Goal: an elastic constant C13 of 69.72 GPa, with a tolerance of 1.00 GPa. Candidates: 10 crystals that contain tellurium. Method: Stillinger-Weber in LAMMPS, one crystal per run. Candidates and their mean nearest-neighbour distance, from earlier calculations:

```
candidate	mean nearest-neighbour distance (Å)
ZnCdHgTe3 (P3m1)	2.71
Hg8Te4Se3S (P3m1)	2.65
Zn4TeSeS2 (P-4m2)	2.43
Zn6Te4SeS (P-4m2)	2.54
Zn5Te4Se (I-4m2)	2.59
Cd3Te2S (P3m1)	2.66
Zn5Te4Se (I-4)	2.56
Hg2TeS (P-4m2)	2.62
ZnCd2HgTe4 (P-4m2)	2.75
Zn6Te2SeS3 (P3m1)	2.43
```

In earlier results on crystals that contain tellurium, mean nearest-neighbour distances and elastic constants C13 mostly move in opposite directions: a larger mean nearest-neighbour distance, a lower elastic constant C13. That guides the choice.

Hg2TeS comes first, with an elastic constant C13 of 44.87 GPa. The last result is below the target, so the search moves to a smaller mean nearest-neighbour distance. Zn4TeSeS2, with 2.43 Å, gives 70.32 GPa. Done in two runs: this crystal is the one that was looked for.